At which pressure does LaAlO3 (R-3c) have a minimum direct gap of 3.95 eV, within 0.01 eV? This is determined with PBEsol calculations in Quantum ESPRESSO. Calculations can be set up at 0, 2, 4 and 8 GPa and at no other settings.

The search begins at 0 GPa, with a result of 3.99 eV. The first run already used a setting at the end of the range, and its value came out too high. That leaves only the settings on one side of it, so the next run uses 2 GPa. It gives 3.97 eV. The last two runs, joined by a straight line, meet the target at roughly 4.0 GPa. The next run is at 4 GPa: 3.95 eV. This is close enough to 3.95 eV. The search is complete.

For reference, the runs described above are tabulated below in chronological order.

```
pressure (GPa)  minimum direct gap (eV)
0                                  3.99
2                                  3.97
4                                  3.95
```